# Finding the pressure at which PbZrO3 (cubic perovskite) reaches a target density

The question is which pressure gives PbZrO3 (cubic perovskite) a density of 8.19 g/cm³, with a tolerance of 0.02 g/cm³. PBE calculations in SIESTA 5.4.2 settle it. The available settings are 0, 2, 4, 6 and 8 GPa. No other setting can be run.

The first run, at 2 GPa, gives 7.91 g/cm³. It is known that pressure raises the density. Because the current value is too low, the next run used 6 GPa and obtained 8.09 g/cm³. The last two runs, joined by a straight line, point to about 8.2 GPa. At 8 GPa, the nearest available setting, the result is 8.18 g/cm³. Since the result is within the tolerance, the search ends.